Which of 10 films that contain phosphorus has an electron affinity of 3.88 eV, within 0.02 eV? The electron affinity is calculated for one candidate at a time with optB88-vdW in SIESTA. Before these calculations, the structures were relaxed with PBEsol. From earlier calculations, the candidates have the following band gaps.

```
candidate	crystal structure	film	band gap (eV)
GaInSbP(11-20)	R3m	8.4 Å	0.9
MgZn2P2(11-20)	–	8 Å, Zn at the surface	1.0
GaIn2P3(11-20)	P3m1	8.1 Å	1.3
AlGa2In2P5(010)	Imm2	7.9 Å	1.2
MgZnCdP2(11-20)	–	8 Å, Cd at the surface	0.4
GaP(11-20)	wurtzite	7.7 Å	1.7
Ga2InP3(010)	Imm2	11.8 Å	0.9
GaIn4P5(100)	Imm2	4.1 Å	1.8
MgZnPI(11-20)	P3m1	4.3 Å	2.4
GaBP2(11-20)	P3m1	7.0 Å	1.0
```

For films that contain phosphorus, earlier results indicate that the electron affinity mostly falls as the band gap rises: a larger band gap usually means a smaller electron affinity. This informs the selection. The first calculation, of Ga2InP3(010), yields 4.39 eV. Too high, so the search turns to a larger band gap, choosing GaP(11-20) (1.7 eV), which gives 3.89 eV. The search ends here, as this crystal fulfils the requirement.